Using VASP and PBEsol, the volume per atom of 12 crystals that contain potassium is calculated candidate by candidate until one reaches 13.6 Å³ within 0.7 Å³.

Already available for each candidate is its mean atomic mass, as listed here.

```
candidate          mean atomic mass (u)
KSrSiO3F (P-6m2)                     32
KLaZrNbO6 (F-43m)                    46
K3Na3Cu6As4 (Cm)                     54
KInH2Se2 (Pm)                        52
K2SnCl6 (Fm-3m)                      46
K3Pb (Cu3Au type)                    81
KLi2CuO2 (I4mm)                      25
KBi4IO6 (P6/mmm)                     91
KCdAs (P4/nmm)                       75
CsKZnSe2 (P-4m2)                     79
KNa2TaNb2O9 (Pm)                     40
K2PdC2 (P-3m1)                       42
```

Since earlier results for crystals that contain potassium show that a higher mean atomic mass mostly comes with a larger volume per atom, the mean atomic mass serves as a guide.

1. For KInH2Se2, the first candidate, the result is 22.2 Å³.
2. To bring the value down, KLi2CuO2 is calculated (mean atomic mass 25 u, lower): 13.0 Å³.

The search ends with KLi2CuO2 at 13.0 Å³, after two runs.